**Screening of crystals that contain niobium by volume per atom**

Goal: find among 12 crystals that contain niobium one with a volume per atom of 19.02 Å³ within 0.30 Å³. Candidates are calculated one after another using r2SCAN in VASP. Candidates and their known mean atomic mass:

```
candidate,structure,mean atomic mass (u)
ZrNb3Si2C6,P3m1,42
Nb6InPb,Pm-3,110
TiNbO4,I4_1/a,34
Nb6AlSnC2,Fm-3m,73
NbAg3Te2S2,Cmm2,92
NbAlCuPt,F-43m,95
TaNbMoP3,Amm2,77
NbC,Pm-3m,52
Ta2Nb2WC5,R-3m,79
TiNbRu2,Heusler,86
HfTaNb4N6,Amm2,68
Ti2NbVO8,Cmm2,31
```

Earlier results for crystals that contain niobium show a trend. Those with a higher mean atomic mass mostly have a larger volume per atom. This guides the choice of the next candidate. Candidate 1 is ZrNb3Si2C6. The calculated volume per atom is 13.28 Å³. The value is too low, so the search moves to a higher mean atomic mass. HfTaNb4N6 has 68 u, and its result is 10.78 Å³. The result for HfTaNb4N6 moved away from the target, against the rule of thumb. The mean atomic mass is not all that counts. The search goes on. Since the value is below the target, the search moves to a higher mean atomic mass. Nb6InPb, at 110 u, yields 18.91 Å³. The target was 19.02 Å³. This crystal meets it. No further candidates are needed.